To find which of 11 films with (100) faces reaches an ionisation energy of 8.25 eV, to within 0.10 eV, the candidates go through optB86b-vdW calculations in VASP one at a time. The structures themselves come from an earlier relaxation with PBE.

Each candidate's band gap has been calculated before. The values are as follows.

| candidate | crystal structure | film | band gap (eV) |
|---|---|---|---|
| TiO2(100) | rutile | 7.0 Å | 2.033 |
| ZrGeO4(100) | I-4m2 | 7.7 Å | 2.639 |
| SiGeO4(100) | P2_1 | 13.2 Å | 1.069 |
| HfGeO4(100) | Cmmm | 6.6 Å | 1.542 |
| SiO2(100) | P4_12_12 | 7.6 Å | 5.454 |
| Si2Ge(100) | C2/m | 11.8 Å, H-capped | 0.999 |
| TiSiO4(100) | Pmn2_1 | 8.5 Å | 2.132 |
| Nb2S5(100) | C2 | 19.5 Å | 0.627 |
| SiGe(100) | Pmma | 9.9 Å, H-capped | 1.104 |
| Sc2GeTe3Se(100) | Imm2 | 14.5 Å | 0.516 |
| Bi2Se3(100) | Pnma | 11.7 Å | 0.986 |

Earlier results for films with (100) faces show that those with a larger band gap mostly have a higher ionisation energy. This guides the choice of the next candidate.

We begin with TiO2(100). Its ionisation energy comes out as 7.94 eV. The result is too low. Aiming higher, we pick a candidate with a larger band gap, namely TiSiO4(100) with 2.132 eV, and obtain 6.44 eV. With TiSiO4(100), the result drifts away from the target instead of toward it, so factors besides band gap play a part. The search moves on. Since the result is too low, the search turns to ZrGeO4(100), whose band gap is larger at 2.639 eV. Its result is 6.85 eV. The value falls short, which calls for a larger band gap. Next comes SiO2(100), with 5.454 eV, and it yields 8.21 eV. This is the crystal the search was looking for, found after four runs.